Our task is to find, among 10 crystals of the CsCl type that contain palladium, a crystal whose volume per atom is 12.831 Å³, within 0.200 Å³. Each candidate is calculated in turn with PBEsol, using the unnamed code. Before any calculation, we already know the mean atomic mass of each candidate, as listed below.

```
candidate  mean atomic mass (u)
CaPd                         73
LiPd                         57
BePd                         58
AuPd                        152
CuPd                         85
FePd                         81
MgPd                         65
AlPd                         67
MnPd                         81
InPd                        111
```

For crystals of the CsCl type that contain palladium, earlier results suggest that mean atomic mass and volume per atom mostly rise together. A candidate with a higher mean atomic mass is therefore likely to have a larger volume per atom, and we choose accordingly. The first candidate is MnPd, and its volume per atom comes out as 14.478 Å³. Since we are above the target, we choose a crystal with a lower mean atomic mass. AlPd, at 67 u, gives 14.085 Å³. The value lies above the target. Moving to a lower mean atomic mass, we calculate LiPd, whose mean atomic mass is 57 u, and get 12.693 Å³. That is close enough to the target of 12.831 Å³, so this crystal is our answer.